# Looking among films with (0001) faces for one with the wanted surface energy

Using r2SCAN in VASP 6.6.1, the surface energy of 11 films with (0001) faces is calculated one at a time until one comes to 0.532 J/m², within 0.100 J/m². From earlier calculations, the mean nearest-neighbour distance of each candidate is already known. Here they are:

| candidate | crystal structure | film | mean nearest-neighbour distance (Å) |
|---|---|---|---|
| Na3Sb(0001) | P6_3/mmc | 19.1 Å | 3.10 |
| WMo2(0001) | CdI2 type | 5.4 Å | 2.53 |
| Ti3Sn(0001) | P6_3/mmc | 9.4 Å | 2.81 |
| CrSi2(0001) | P6_422 | 6.3 Å | 2.40 |
| WSn2(0001) | P6_222 | 5.0 Å | 2.76 |
| BaSn3(0001) | P6_3/mmc | 8.1 Å | 3.19 |
| Ti3N2(0001) | R-3c | 9.5 Å | 2.01 |
| HfTi3(0001) | P6_3/mmc | 7.0 Å | 2.84 |
| ScCd3(0001) | P6_3/mmc | 12.0 Å | 3.02 |
| In(0001) | hcp | 7.9 Å | 3.28 |
| Te(0001) | P3_121 | 7.9 Å | 2.68 |

The choice was guided by earlier results for films with (0001) faces, where those with a larger mean nearest-neighbour distance mostly had a lower surface energy.

The first candidate was Ti3Sn(0001), with a surface energy of 1.685 J/m². The result lies above the target. The next candidate was BaSn3(0001), with a larger mean nearest-neighbour distance of 3.19 Å, and it gave 0.497 J/m². That matches the target of 0.532 J/m² within the tolerance, so this is the crystal I was looking for. It took two runs to find it.